## Target maximum zone-centre phonon frequency without LO shift within crystals of space group C2/m

This search covers 13 crystals of space group C2/m. It seeks a maximum zone-centre phonon frequency without LO shift of 154 cm⁻¹ (tolerance 30 cm⁻¹) and calculates it with PET-OMat-S in UPET 0.3.1 for one candidate at a time. For each candidate, the volume per atom from earlier calculations is as follows.

| candidate | volume per atom (Å³) |
|---|---|
| HfTa2CrW2 | 17.31 |
| TaNb4C5 | 11.39 |
| Ni3Sn4 | 18.20 |
| FeAuB8 | 8.41 |
| Ga2Ni3Sn2 | 16.61 |
| Co2NiPtGe8 | 16.05 |
| CoCuAu2 | 15.04 |
| ZrTi7N8 | 9.96 |
| Ge3C | 17.33 |
| ScIn7N8 | 12.88 |
| Ag3BiTe4 | 28.28 |
| Pt2MoSnS8 | 22.09 |
| Hf4ZnSn | 20.95 |

Earlier results show a pattern for crystals of space group C2/m. Those with a larger volume per atom mostly have a lower maximum zone-centre phonon frequency without LO shift, which guides the next pick.

HfTa2CrW2 is run first and yields 336 cm⁻¹. Too high. Next comes Hf4ZnSn, with a larger volume per atom of 20.95 Å³, giving 165 cm⁻¹. The match to 154 cm⁻¹ identifies this crystal as the one sought. Two runs were made in all.